The task is to find which of 11 films that contain oxygen has an electron affinity of 3.24 eV, give or take 0.10 eV. Each candidate is calculated in turn with WC, using SIESTA 5.4.2. These calculations start from structures that had already been relaxed, using r2SCAN rather than the method applied here. The table below gives the band gap for each candidate, taken from earlier calculations.

```
candidate       crystal structure    film  band gap (eV)
CuPbAsO4(001)                 P-1  15.0 Å            1.6
Ba2YNbO6(110)               Fm-3m   5.9 Å            2.8
LiTaO3(11-20)                 R3c  10.4 Å            3.5
NbVO4(110)                 I4_1md   4.7 Å            0.2
AlInO3(11-20)                 R3c   7.7 Å            1.8
MgTi2O5(001)                 Cmcm  10.0 Å            2.2
Al3GaO6(11-20)                R-3   9.8 Å            3.4
LaYO3(10-10)                  R32   5.2 Å            2.6
Mg4ZnO5(100)                 C2/m   4.3 Å            0.5
Li2TiO3(010)                 C2/c   4.3 Å            2.1
SiO2(101)                P4_12_12   8.2 Å            5.7
```

In earlier results for films that contain oxygen, the band gap and the electron affinity have mostly moved in opposite directions, so that a larger band gap meant a smaller electron affinity. The search follows this trend.

The first candidate is AlInO3(11-20), whose electron affinity comes out at 4.76 eV. To bring the value down toward the target, we take LiTaO3(11-20), with a larger band gap of 3.5 eV. Its result is 3.26 eV. That result lies within the tolerance, which makes this crystal the one being sought. The search ends after two runs.